**Setting the lattice parameter a of AlGa3B2N6 (Cm) by adjustment of pressure**

The task is to determine the pressure at which the lattice parameter a of AlGa3B2N6 (Cm) reaches 11.0203 Å, within 0.0080 Å. This is addressed by calculations with PBEsol in VASP. Calculations are available only at the following settings: 0, 4, 8 and 12 GPa.

The first run, at 12 GPa, gives 10.9194 Å.

The value so far is too low. Since pressure usually shortens the lattice parameters, the next run uses 4 GPa, which gives 11.0224 Å. The result agrees with the target of 11.0203 Å within the tolerance, so no further runs are needed.